### Selecting from crystals of space group Pmm2 by shear modulus

We searched 12 crystals of space group Pmm2 for one with a shear modulus of 54.65 GPa, within 1.00 GPa. Each candidate was calculated in turn with EAM in LAMMPS.

The candidates and their mean nearest-neighbour distance, taken from earlier calculations, are given below.

| candidate | mean nearest-neighbour distance (Å) |
|---|---|
| Fe3Pd5 | 2.606 |
| Ni6PdPt | 2.502 |
| Fe3CoNi5Pt3 | 2.539 |
| Fe2Ni3Pt3 | 2.502 |
| FeCoNi2PdPt3 | 2.568 |
| Fe5Ni4AgPt2 | 2.524 |
| TiAl3 | 2.822 |
| Fe2CoCu3Pt2 | 2.528 |
| Fe3Co2Ni7 | 2.502 |
| Ag7Au | 2.860 |
| CoCu3 | 2.526 |
| Co6NiPd | 2.500 |

The choice of candidates followed a trend from earlier results for crystals of space group Pmm2. In these, the shear modulus mostly falls as the mean nearest-neighbour distance rises.

The first calculation, for Fe3Pd5, gives 53.60 GPa.

The value is too low. The next candidate, Fe3CoNi5Pt3, has a smaller mean nearest-neighbour distance of 2.539 Å and gives 55.31 GPa.

The result lies within the tolerance. This crystal is the one sought for a target of 54.65 GPa, found after two runs.